## Screening crystals that contain boron by their minimum direct gap

Suppose we want a crystal with a minimum direct gap of 1.3 eV, give or take 0.2 eV, among 10 crystals that contain boron. We calculate the minimum direct gap of the candidates one by one with G0W0@r2SCAN, using VASP 6.6.1. The structures themselves come from an earlier relaxation with HSE06, not from the method used for the properties.

We do not need to calculate the mean atomic mass, because it is already known for all candidates, and the table lists it.

```
candidate	structure	mean atomic mass (u)
ScInB2O6	R-3	27.7
B8SbAsP6	Amm2	29.3
ScBN2	P3m1	20.9
Mg3BN3	P4/mmm	18.0
GaBN2	P3m1	27.1
Ga2BAs2P	Imm2	55.2
ScGaB2O6	R-3	23.2
AlBAs2	P3m1	46.9
AlBN2	R3m	16.5
Al2BAs3	Imm2	48.3
```

Our choice was guided by earlier results for crystals that contain boron, which show that those with a higher mean atomic mass mostly have a smaller minimum direct gap.

Our first choice is ScGaB2O6, with a calculated minimum direct gap of 7.7 eV. Since we are above the target, we look for a higher mean atomic mass. For Ga2BAs2P it is 55.2 u, and the result is 1.3 eV. That matches the target of 1.3 eV, and so this crystal is the one sought. The search took two runs in total.